Goal: one of 11 crystals that contain gallium with a formation energy of -2.7829 eV/atom, within 0.1000 eV/atom. Candidates are calculated singly with PBE in SIESTA.

From earlier calculations I already have the volume per atom for every candidate:

```
candidate  structure  volume per atom (Å³)
GaIn3As4         R3m                  28.6
GaAlSb2          R3m                  30.4
AlGaSiO         P3m1                  18.6
AlGaSbP3        P3m1                  24.4
Li2AlGaO4       C2/m                   8.9
ScGaO3      P6_3/mmc                  11.4
AlGaSbP         Pmm2                  25.6
Al3GaO6           Cm                  10.0
YScGaN3         P3m1                  12.1
AlGa2SbN2       P3m1                  17.0
YGa2N3            Cm                  14.0
```

The choice follows what earlier results show for crystals that contain gallium, namely that the formation energy tends to rise with the volume per atom.

I start with GaAlSb2, which gives -0.1834 eV/atom. That is too high, so I take a crystal with a smaller volume per atom next: ScGaO3, whose volume per atom is 11.4 Å³. It gives -2.7184 eV/atom. The result lies within the tolerance, so this crystal is the one sought.